**Dependence of the lattice parameter b of GaTe (single layer) on share of Te replaced by Se**

For GaTe (single layer), the share of Te replaced by Se that gives a lattice parameter b of 7.0207 Å within 0.0300 Å is determined with PBEsol, using VASP 6.6.1. Runs are restricted to 0, 25, 50, 75 and 100 %.

The first run, at 100 %, gives 6.4784 Å. The first run was made at one end of the available settings, and its value was too low. Only settings on one side remain, so 50 % was run next. It gave 6.7279 Å. The change was in the right direction but too small. A further step to 25 % is made and gives 6.8749 Å. From a straight line through the two most recent results, the target is expected near 0 %. At 0 %, the closest available setting, 7.0119 Å is obtained. This is within the tolerance, and the search ends after four runs.

The table below lists every run described above, in the order performed.

| share replaced (%) | b (Å) |
|---|---|
| 100 | 6.4784 |
| 50 | 6.7279 |
| 25 | 6.8749 |
| 0 | 7.0119 |